## Screening of films with (100) faces for a specified ionisation energy

To determine which of 9 films with (100) faces has an ionisation energy of 5.1 eV (tolerance 0.1 eV), successive PBE calculations were performed in VASP, one candidate at a time.

Earlier calculations provide the band gap of each candidate. These are collected in the following table.

```
candidate,crystal structure,film,band gap (eV)
Cs2Se3(100),Cmc2_1,8.1 Å,1.11
LaCuTeO(100),P4/nmm,8.4 Å,1.19
Al5SbAsP3(100),–,"8 Å, Sb at the surface",1.23
LiP5(100),Pna2_1,5.2 Å,0.67
Ag2S(100),Cmcm,9.2 Å,1.86
Al4InSb5(100),Imm2,4.5 Å,1.40
YSc4N5(100),C2/m,14.1 Å,0.31
Li3AgBrCl3(100),I4mm,12.9 Å,2.59
Si5Ge(100),Imm2,"3.9 Å, H-capped",2.09
```

For films with (100) faces, previous calculations indicate that those with a larger band gap mostly also have a higher ionisation energy, and the next candidate was chosen on this basis.

1. LiP5(100) was calculated first, with an ionisation energy of 4.6 eV.
2. To raise the value, a candidate with a larger band gap was selected. Cs2Se3(100), with 1.11 eV, gave 4.4 eV.
3. The calculation for Cs2Se3(100) moved the result in the wrong direction, showing that other factors besides the band gap play a part. The search went on. With the result below the target, the search moved to Ag2S(100), whose band gap is larger at 1.86 eV, and obtained 5.8 eV.
4. A straight line through the last two results places the target at a band gap of about 1.48 eV. Of the remaining candidates, Al4InSb5(100) (1.40 eV) comes closest, and it gave 5.1 eV.

As the value lies within the tolerance, this is the crystal sought, found after four runs.